Which of 13 crystals of space group I4mm has an effective electron mass of 0.218 mₑ, within 0.020 mₑ? Calculations with PBEsol in VASP answer this, one candidate at a time.

For each of the candidates, the minimum direct gap has been determined in previous calculations. The values are as follows.

<table>
<tr><th>candidate</th><th>minimum direct gap (eV)</th></tr>
<tr><td>Hg2IBr</td><td>2.14</td></tr>
<tr><td>BaLaAlO4</td><td>2.79</td></tr>
<tr><td>SrLi2TaNbO7</td><td>2.00</td></tr>
<tr><td>Ba2Ca2BiPS</td><td>0.32</td></tr>
<tr><td>LuScGaN3</td><td>0.52</td></tr>
<tr><td>ZrGe2SnO6</td><td>2.50</td></tr>
<tr><td>HfSnPb2O6</td><td>2.65</td></tr>
<tr><td>Ba3ZrHfO7</td><td>3.32</td></tr>
<tr><td>KNaMgF4</td><td>6.28</td></tr>
<tr><td>Sr3ZrHfO7</td><td>3.44</td></tr>
<tr><td>BaZr2PbO6</td><td>3.32</td></tr>
<tr><td>Ba2Ca2BiSbS</td><td>0.44</td></tr>
<tr><td>Ba2Ca2BiAsS</td><td>0.39</td></tr>
</table>

For crystals of space group I4mm, earlier results suggest a simple guide: a larger minimum direct gap usually comes with a larger effective electron mass. The choice of candidates follows this rule. We begin with BaZr2PbO6, for which the calculation gives 0.575 mₑ. As the last result is too high, we move to Ba2Ca2BiPS, whose minimum direct gap is smaller at 0.32 eV, and obtain 0.156 mₑ. The last two results, read as a straight line, place the target at a minimum direct gap of about 0.76 eV. This points to LuScGaN3, the nearest of the remaining candidates at 0.52 eV, which gives 0.235 mₑ. That agrees with 0.218 mₑ within the tolerance, so this crystal is the one we were looking for.